## Finding a target work function among films with (110) faces that contain silicon

Sought here is a crystal among 9 films with (110) faces that contain silicon with a work function of 4.876 eV, within 0.030 eV. Values come from PBE in the unnamed plane-wave code, one candidate at a time.

Known values of the mean nearest-neighbour distance, from earlier calculations, for each candidate:

| candidate | crystal structure | film | mean nearest-neighbour distance (Å) |
|---|---|---|---|
| HfTiSi4(110) | F222 | 6.4 Å | 2.4790 |
| TiVSi2Ge2(110) | F222 | 4.2 Å | 2.5285 |
| ZrTiSi2Ge2(110) | F222 | 4.4 Å | 2.5661 |
| Hf2NbSi6(110) | – | 11 Å, Nb at the surface | 2.5246 |
| Pd4Pt2Si2Ge(110) | Amm2 | 6.9 Å | 2.3923 |
| CoNiSi2(110) | – | 9 Å, Co at the surface | 2.3089 |
| Mn2CoSi(110) | F-43m | 4.0 Å | 2.4103 |
| FeCoNi2Si4(110) | – | 9 Å, Fe at the surface | 2.3262 |
| CrCo2Si(110) | Heusler | 6.0 Å | 2.3729 |

For films with (110) faces that contain silicon, a larger mean nearest-neighbour distance has mostly gone with a smaller work function in earlier results. The choice is guided by that.

The first candidate is TiVSi2Ge2(110), and its work function comes out as 4.538 eV.

Since the result falls short of the target, HfTiSi4(110) follows, with a smaller mean nearest-neighbour distance of 2.4790 Å, and yields 4.042 eV.

The result for HfTiSi4(110) moved away from the target, against the rule of thumb, so mean nearest-neighbour distance is not all that counts. The search goes on. With the value too low, CoNiSi2(110) is tried next for its smaller mean nearest-neighbour distance of 2.3089 Å. Result: 4.880 eV.

This is the crystal that was looked for. It meets 4.876 eV, and the search needed three runs.